Biaxial strain in the (100) plane as a means to set the in-plane stress of TiO2 (Pbcn)

The aim here is to find the biaxial strain in the (100) plane that gives TiO2 (Pbcn) an in-plane stress of 7.27 GPa, within 0.80 GPa. All runs use rigid-ion Morse, in LAMMPS. Values can be obtained at -2, -1, +1 and +2 %, but not in between.

Starting at −1 %, the value is −4.29 GPa. The result so far is too low. Since more stretching needs more tensile stress, the next setting is +1 %. It gives 4.00 GPa. By a linear estimate from the last two runs, the target lies at about +1.8 %. The next run is at +2 %, the closest setting. It gives 7.73 GPa. The result is close enough to the target. The search took three runs.